**Finding the strain along [001] under uniaxial stress that gives SiO2 (C2/c) a chosen density**

At what strain along [001] under uniaxial stress does the density of SiO2 (C2/c) come to 2.341 g/cm³, within 0.004 g/cm³? I answered this with PET-MAD-S 1.6 calculations in UPET. Because the available runs cover just -1.6, -0.8, 0, +0.8 and +1.6 %, the question can only be answered to the resolution of these settings.

The search began with a run at 0 %, giving 2.304 g/cm³. It is known that stretching a crystal usually lowers its density. As the result up to this point was too low, this pointed towards −0.8 %, which gave 2.321 g/cm³.

A linear estimate based on the last two runs gives about −1.74 %. The nearest available setting is −1.6 %, and there the result is 2.342 g/cm³. This is within the tolerance, so the search ended here.